To find a crystal among 8 crystals of space group P2 whose density equals 9.6 g/cm³ within 0.1 g/cm³, we calculated the density candidate by candidate using PET-MAD-S 1.6 in UPET.

The known values of the mean atomic mass for the candidates are collected in the following table.

| candidate | mean atomic mass (u) |
|---|---|
| ZrWGe4 | 94 |
| TaNbIn2O8 | 53 |
| SnSiO4 | 35 |
| HfVMoSi6 | 55 |
| ZrTiNb4Si12 | 47 |
| HfSiO4 | 45 |
| ZrSiGeO6 | 32 |
| ZrTiMoSi6 | 45 |

Earlier results for crystals of space group P2 show that those with a higher mean atomic mass mostly also have a higher density, and this trend guided the choice among the candidates.

The initial calculation, for HfSiO4, gives 4.6 g/cm³. This is below the target, so we turned to a crystal with a higher mean atomic mass, namely ZrWGe4 (94 u), which gives 9.5 g/cm³. Its value matches the target of 9.6 g/cm³ within the tolerance, so this is the crystal that was sought.